We search for the strain along [100] under uniaxial stress that brings the density of BaSrTi2O6 (P4/mmm) to 5.56 g/cm³ ± 0.01 g/cm³. All runs use r2SCAN in VASP. Runs are possible only at -2.4, -1.2, 0, +1.2 and +2.4 %.

The search begins at 0 %, which gives 5.59 g/cm³. The current result is too high. It is known that stretching a crystal usually lowers its density. This points to +2.4 %, which gives 5.51 g/cm³.

From a straight line through the last two points, the target lies at about +0.9 %. The run at +1.2 % gives 5.55 g/cm³. The target is met within the tolerance, and the search is complete.